# Finding the biaxial strain in the (11-20) plane at which AlGaIn2O6 (R3) reaches a target band gap

For AlGaIn2O6 (R3), the biaxial strain in the (11-20) plane is sought at which the band gap equals 2.12 eV to within 0.01 eV. The runs use PBEsol in VASP. Calculations can be done at -0.75, 0, +0.75 and +1.5 % and at no other setting.

A first calculation at +1.5 % yields 1.99 eV.

A value that is too low at the outermost setting leaves a single direction open. The search therefore continues with 0 % and obtains 2.12 eV. This is within the tolerance, and the search ends.